### Screening of crystals that contain tellurium for a target maximum zone-centre phonon frequency without LO shift

Calculations with r2SCAN in the unnamed plane-wave code are performed on one candidate at a time to find which of 11 crystals that contain tellurium has a maximum zone-centre phonon frequency without LO shift of 669.78 cm⁻¹, within 20.00 cm⁻¹. The volume per atom of each candidate, known from earlier calculations, is listed in the following table.

```
candidate           volume per atom (Å³)
WTeO6 (R-3)                         12.2
MgZnTe2 (P3m1)                      31.2
Zn5Te2S3 (R3m)                      23.0
ZnCdTe2 (P3m1)                      31.9
Zn2GaAgTe4 (I-42m)                  29.6
CdPbTeSe (R3m)                      28.7
HgZnTe2 (P3m1)                      31.9
Zn5Cd2Te6S (R3m)                    29.0
SrPtTeO6 (P312)                     14.2
Zn2TeSe (P3m1)                      25.6
Pb6Te2Se3S (P3m1)                   30.7
```

For crystals that contain tellurium, it is known from earlier results that the maximum zone-centre phonon frequency without LO shift is mostly lower where the volume per atom is larger. This relation served as a guide in the search.

1. The first candidate is CdPbTeSe, for which a maximum zone-centre phonon frequency without LO shift of 133.24 cm⁻¹ is obtained.
2. The value is too low, and SrPtTeO6, having a smaller volume per atom of 14.2 Å³, is therefore examined. It gives 675.61 cm⁻¹.

This crystal is therefore the one that was sought, and the search was concluded after two runs.